# Searching crystals that contain bromine for a wanted bulk modulus

Among 11 crystals that contain bromine, which one reaches a bulk modulus of 36 GPa, to within 1 GPa? Candidates are calculated one by one with SevenNet-l3i5 in SevenNet.

Earlier calculations provide the formation energy for all candidates, listed here.

| candidate | formation energy (eV/atom) |
|---|---|
| Li5Br4Cl (I4/mmm) | -1.66 |
| Cs2HgPBr6 (P4/mmm) | -0.98 |
| Cs4NbGaBr12 (R-3m) | -1.40 |
| Cs2AgPBr6 (P4/mmm) | -0.98 |
| LiCuBr2 (P4/mmm) | -0.87 |
| Ba2AsPBr2 (P1) | -1.02 |
| FeBiBr (Pmn2_1) | -0.04 |
| Cs2CuPBr6 (P4/mmm) | -0.95 |
| MoTeBr (F-43m) | -0.41 |
| RbK2Ti3P3Br6 (P-62m) | -1.17 |
| Cs2HfI3Br3 (R3m) | -1.59 |

The choice is guided by earlier results for crystals that contain bromine. In these, crystals with a higher formation energy mostly also have a higher bulk modulus. The calculation for Cs2CuPBr6, the first candidate, gives 23 GPa. Since the value is too low, a higher formation energy is needed. MoTeBr has -0.41 eV/atom and gives 44 GPa. Since the value is too high, a lower formation energy is needed. LiCuBr2 has -0.87 eV/atom and gives 36 GPa. This is the crystal that was looked for, so the search ends here.